# Progress on finding the thickness of a film with (001) faces that gives ZrPtSi (Pnma) the wanted surface energy

Our aim was to locate the thickness of a film with (001) faces at which ZrPtSi (Pnma) has a surface energy of 2.302 J/m², allowing a deviation of 0.005 J/m², and we did this through a series of PBE calculations in VASP 6.6.1. Our runs are restricted to 3.8, 7.6, 11.4 and 15.2 Å, which means any answer must come from among these points.

The search opened with a run at 7.6 Å, which gave 2.250 J/m². That was lower than wanted, but one run could not show which way to go, so we probed at 3.8 Å as well and found 2.049 J/m². The last step went the wrong way, so we moved to the other side, to 11.4 Å, which gave 2.292 J/m². That step was in the right direction but fell short, and going on to 15.2 Å gave 2.305 J/m². Since this is within the tolerance, the search was complete.